At which biaxial strain in the (0001) plane does the maximum zone-centre phonon frequency without LO shift of WC (WC type) reach 641.7 cm⁻¹, within 2.0 cm⁻¹? This is answered with PET-OMat-S calculations in UPET. Possible runs are restricted to the settings -4.5, -3, -1.5 and 0 %.

Starting at 0 %, the value comes out as 613.1 cm⁻¹. First run: extreme setting, value too low. Only the settings on one side remain, so -3 % comes next. Result: 642.6 cm⁻¹.

This is within the tolerance, so the search stops here. For exactly 641.7 cm⁻¹, interpolation between the runs suggests a setting of about -2.91 %.